Calculations with PBE, run in FLEUR, are used to find the biaxial strain in the (001) plane that brings the minimum direct gap of C (diamond) to 5.481 eV, allowing 0.005 eV either way. The choice is limited, as the calculations can be carried out only at -1.5, -1, -0.5 and 0 %.

Starting at 0 %, we obtain 5.583 eV. The search began at an extreme setting, and the result came out too high. That leaves settings on one side only. Trying -1 % next gives 5.518 eV. If the last two results are joined by a straight line, the target lies at about -1.57 %. The nearest setting available, -1.5 %, gives 5.484 eV. Close enough to the target of 5.481 eV, that result ends the search.